Using PBEsol in VASP, we looked for the biaxial strain in the (001) plane at which the density of TiZnCdSe4 (I-4) comes to 5.22 g/cm³, allowing a deviation of 0.01 g/cm³. Calculations are available only at -3, -1.5, 0, +1.5 and +3 %, so the answer is limited to these settings.

Starting at 0 %, we obtain 5.11 g/cm³. So far the result is too low. Because stretching a crystal usually lowers its density, the search continued with -1.5 % and obtained 5.16 g/cm³. A straight line through the last two runs reaches the target at about -3.3 %. The nearest available setting is -3 %, which gives 5.22 g/cm³. That is close enough to the target, 5.22 g/cm³, and the search stops here after three runs.